Finding the biaxial strain in the (0001) plane that gives SiC (wurtzite) the wanted minimum direct gap

Here the target is a minimum direct gap of 5.039 eV for SiC (wurtzite), within 0.020 eV, and the quantity we vary is the biaxial strain in the (0001) plane. Calculations are done with LAK in VASP 6.6.1. Keep in mind that calculations are available only at -1.5, -0.75, 0, +0.75 and +1.5 %, so the answer has to be one of these settings.

The first run, at 0 %, gives 4.933 eV. The result falls short of the target. A second point is needed to see the trend, and at +1.5 % we find 4.719 eV. Drawing a straight line through the last two results, we expect the target at about -0.74 %. The nearest setting we can use is -0.75 %, and it gives 5.038 eV. The result lies within the tolerance, and we are done.